**Screening crystals that contain phosphorus for a target band gap**

Among 14 crystals that contain phosphorus, the aim is a band gap of 3.251 eV within 0.080 eV. Candidates are calculated one after another with r2SCAN in the unnamed code. The following table lists the known mean atomic mass of every candidate.

<table>
<tr><th>candidate</th><th>structure</th><th>mean atomic mass (u)</th></tr>
<tr><td>AlIn5AsP5</td><td>P3m1</td><td>69.2</td></tr>
<tr><td>Ag3PS4</td><td>I-42m</td><td>60.4</td></tr>
<tr><td>SrCdPF</td><td>P4/nmm</td><td>62.5</td></tr>
<tr><td>Na4TiP2O9</td><td>Cmme</td><td>21.6</td></tr>
<tr><td>Al3GaIn2P6</td><td>P-4m2</td><td>47.2</td></tr>
<tr><td>LaPd2AsP</td><td>I4mm</td><td>91.5</td></tr>
<tr><td>Al5BP6</td><td>Cm</td><td>27.6</td></tr>
<tr><td>In4SbP3</td><td>P-43m</td><td>84.2</td></tr>
<tr><td>In2SbP</td><td>P3m1</td><td>95.6</td></tr>
<tr><td>In4SbAs2P</td><td>Amm2</td><td>95.2</td></tr>
<tr><td>Nb3P</td><td>I-42m</td><td>77.4</td></tr>
<tr><td>Al5As4P</td><td>Imm2</td><td>46.6</td></tr>
<tr><td>AgSi2P3</td><td>Imm2</td><td>42.8</td></tr>
<tr><td>Al2In2P3N</td><td>P3m1</td><td>48.8</td></tr>
</table>

Earlier results for crystals that contain phosphorus show that those with a higher mean atomic mass mostly have a smaller band gap. This guides the choice of candidates.

The search begins with LaPd2AsP, which gives 0.000 eV.

With the value below the target, Al5BP6 is tried next for its lower mean atomic mass of 27.6 u. The result is 1.584 eV.

For Na4TiP2O9, chosen for its lower mean atomic mass of 21.6 u after a result that was too low, the calculation gives 3.233 eV.

This is the crystal that was looked for, and the search ends here.